To find which of 13 crystals of space group C2/m has a band gap of 4.167 eV within 0.200 eV, candidates are calculated one at a time with G0W0@PBE in VASP. The geometries come from an earlier relaxation with PBE.

Already available for all candidates is the mean atomic mass, listed here:

| candidate | mean atomic mass (u) |
|---|---|
| ZrHfGe2O8 | 45.25 |
| HfSiSn2O8 | 47.67 |
| MgZnO2 | 30.42 |
| ZrHfTi2O8 | 41.12 |
| Nb2O5 | 37.97 |
| Li5TaO5 | 26.88 |
| Ca2ZrTiO6 | 31.52 |
| NaTi2BiO6 | 42.37 |
| MgH4Cl2O2 | 14.58 |
| Li2As3 | 47.73 |
| Si3Ge2 | 45.90 |
| Mg3ZnO4 | 25.29 |
| Ba2TaBiO6 | 76.06 |

In earlier results for crystals of space group C2/m, mean atomic mass and band gap have mostly moved in opposite directions, a higher mean atomic mass going with a smaller band gap. This helps decide which candidate to try.

First, MgH4Cl2O2 is calculated. Its band gap is 8.343 eV. Too high, so HfSiSn2O8 is tried next, with a higher mean atomic mass of 47.67 u. Its result is 3.723 eV. Joining the last two results with a straight line points to a mean atomic mass of roughly 44.49 u. Of those left, ZrHfGe2O8, at 45.25 u, is nearest. It gives 2.951 eV. With ZrHfGe2O8, the value moved the wrong way despite the rule of thumb, showing that the mean atomic mass alone does not decide the outcome. The search continues from here. To bring the value up, a crystal with a lower mean atomic mass is chosen: Nb2O5, at 37.97 u. It gives 4.056 eV. With this result the target is met, and the search among the crystals is complete.